### Finding a crystal with a given effective electron mass among crystals that contain indium

Question: which of 10 crystals that contain indium has an effective electron mass of 0.15 mₑ, within 0.01 mₑ? The effective electron mass is calculated for one candidate at a time with LDA in VASP 6.6.1. Before these calculations, each structure was relaxed with PBE+D3(BJ). Known band gap per candidate, taken from previous calculations:

| candidate | structure | band gap (eV) |
|---|---|---|
| InBrO | Pmmn | 1.86 |
| Al2Ga9InSe12 | P31m | 0.77 |
| In2NCl | Pmn2_1 | 1.02 |
| AlGaIn2TeSe3 | Cm | 0.46 |
| In2SeS | P-6m2 | 0.33 |
| GaInSeS | P-6m2 | 0.40 |
| In2Se2S | Cm | 0.44 |
| In2SeS | P-3m1 | 0.34 |
| ScInSe3 | P3m1 | 0.83 |
| AlGa9In2Se12 | P31m | 0.62 |

Among crystals that contain indium, those with a larger band gap have mostly had a larger effective electron mass in earlier results. The choice follows this trend.

The first candidate, GaInSeS, gives 0.10 mₑ. Since the value is below the target, AlGa9In2Se12 follows, with its larger band gap of 0.62 eV. It gives 0.09 mₑ. The value for AlGa9In2Se12 went the wrong way. The band gap is evidently not the only factor. Being below the target, this result points to a crystal with a larger band gap. ScInSe3, whose band gap is 0.83 eV, gives 0.16 mₑ. This crystal meets the target within tolerance, found after three runs. End of search.